# Finding the pressure that gives MgSiN2 (I-42d) a chosen minimum optical phonon frequency

For MgSiN2 (I-42d), I searched for the pressure that gives a minimum optical phonon frequency of 299.7 cm⁻¹ within 0.6 cm⁻¹, using calculations with PBE in Quantum ESPRESSO 7.5. Runs were possible only at 0, 2.5, 5 and 7.5 GPa, so I had to choose from these values.

For a starting point I chose 0 GPa. This gave 288.4 cm⁻¹. I began with the extreme setting, but the value it gave was too low. All remaining settings lay on one side of it. With 5 GPa I obtained 296.4 cm⁻¹.

A straight line through the last two runs reaches the target at about 7.1 GPa. The nearest setting I could use was 7.5 GPa, and it gave 299.4 cm⁻¹. Because this result is within the tolerance of the target, I did not need any further runs.